We seek, among 11 crystals that contain gallium, a crystal whose minimum direct gap equals 1.890 eV to within 0.020 eV, calculating the minimum direct gap of each candidate in turn with GPAW using PBE0@PBE. The crystal structures used here had previously been relaxed with PBE+D3(BJ).

Listed below is the known mean atomic mass of each candidate crystal.

\begin{tabular}{lrr}
\hline
candidate & structure & mean atomic mass (u) \\
\hline
GaSe & R3m & 74 \\
Ga2TeSe & P-6m2 & 87 \\
AlGa2B3P6 & Amm2 & 32 \\
GaS & R-3m & 51 \\
Ga4TeSe2S & P2/m & 75 \\
Ga4Se3S & P3m1 & 68 \\
Ga4In4Se5S3 & P3m1 & 77 \\
Ga3Se2S & Cm & 67 \\
Ga3Te2Se & Cm & 91 \\
GaB3AsN3 & Pmm2 & 27 \\
Ga2InSe2S & Cm & 74 \\
\hline
\end{tabular}

Among crystals that contain gallium, earlier results indicate that a higher mean atomic mass mostly goes together with a smaller minimum direct gap, which served as a guide in selecting the next candidate. The search starts with Ga4Se3S, for which the calculation gives 2.372 eV. Too high a result leads next to Ga3Te2Se, whose mean atomic mass of 91 u is higher, and the calculation gives 1.898 eV. This value matches the target of 1.890 eV within the tolerance, so this crystal is the one sought.